Calculations with LDA (VWN) in FLEUR are used to find which of 16 crystals that contain sulfur reaches an effective electron mass of 0.47 mₑ, within 0.01 mₑ. We go through the candidates one by one. The crystal structures were relaxed beforehand with rev-vdW-DF2, a different method from the one used for these values.

We start from values found in earlier calculations. The following table gives the minimum direct gap for each candidate.

<table>
<tr><th>candidate</th><th>structure</th><th>minimum direct gap (eV)</th></tr>
<tr><td>Pb2SeS</td><td>Amm2</td><td>0.793</td></tr>
<tr><td>Sn4SeS3</td><td>Pm</td><td>0.825</td></tr>
<tr><td>Sc2Ge2S5</td><td>P-3m1</td><td>0.863</td></tr>
<tr><td>Ge2SeS</td><td>P2_1/m</td><td>1.018</td></tr>
<tr><td>GeBiSb3S7</td><td>P3m1</td><td>0.307</td></tr>
<tr><td>Ge2SeS</td><td>Pmn2_1</td><td>1.001</td></tr>
<tr><td>WS2</td><td>P6_3/mmc</td><td>1.778</td></tr>
<tr><td>ZrSnS4</td><td>P-3m1</td><td>1.396</td></tr>
<tr><td>Sr2Pb2SO3</td><td>Fmm2</td><td>0.583</td></tr>
<tr><td>Ca2SO</td><td>P-4m2</td><td>2.248</td></tr>
<tr><td>MoS2</td><td>P6_3/mmc</td><td>1.661</td></tr>
<tr><td>Sn2SeS</td><td>P2_1/m</td><td>0.752</td></tr>
<tr><td>MgSnS2</td><td>P4mm</td><td>1.109</td></tr>
<tr><td>HfSnS4</td><td>P-3m1</td><td>1.454</td></tr>
<tr><td>HfPtSe2S2</td><td>Pm</td><td>0.608</td></tr>
<tr><td>Ge4SeS3</td><td>Pm</td><td>1.085</td></tr>
</table>

Earlier results for crystals that contain sulfur show that those with a larger minimum direct gap mostly have a larger effective electron mass. We use this to guide the choice.

We start the search with Sn2SeS and obtain 0.19 mₑ. The result falls short of the target. So we look for a larger minimum direct gap and take WS2, with 1.778 eV. Its result is 0.52 mₑ. A straight line through the last two results puts the target at a minimum direct gap of about 1.623 eV. Of the crystals left, MoS2 comes nearest, with 1.661 eV. It gives 0.60 mₑ. The result for MoS2 moved away from the target, against the rule of thumb. So the minimum direct gap is not all that matters. The search goes on. We are above the target, so the next crystal should have a smaller minimum direct gap. MgSnS2 fits, with 1.109 eV, and gives 0.35 mₑ. From the last two points, a straight line gives a minimum direct gap of about 1.374 eV for the target. We pick ZrSnS4, whose minimum direct gap of 1.396 eV is nearest, and obtain 0.47 mₑ. We are now within the tolerance, so this is the crystal the search was meant to find.